Our task is to find, among 13 crystals of space group Imm2, a crystal whose effective electron mass equals 0.934 mₑ within 0.040 mₑ. Calculations with PBE in CP2K are carried out for one candidate at a time. All structures entered the calculations in the form obtained from an earlier relaxation with r2SCAN.

Earlier calculations provide the band gap for every candidate. These values are collected below.

| candidate | band gap (eV) |
|---|---|
| Zr2SiGeO8 | 2.402 |
| MgZn2Te3 | 1.504 |
| SrSn6N8 | 1.635 |
| Hf2SiGeO8 | 2.537 |
| SrSi6N8 | 3.273 |
| Al2GaSb3 | 0.780 |
| MgSc2PbO6 | 0.677 |
| NaLaZr2O6 | 3.676 |
| BaSi6N8 | 3.320 |
| MgSc2SnO6 | 1.645 |
| NaLaHf2O6 | 4.065 |
| SiGeSn2O8 | 1.753 |
| MgSc2HfO6 | 3.023 |

For crystals of space group Imm2, earlier results indicate that the effective electron mass is mostly larger where the band gap is larger. The choice of candidate is guided accordingly.

We begin with BaSi6N8, for which the calculation gives 1.118 mₑ. The result exceeds the target. We therefore turn to MgSc2HfO6, whose band gap is smaller at 3.023 eV, and obtain 0.928 mₑ. This crystal is therefore the one sought, and the search ends here.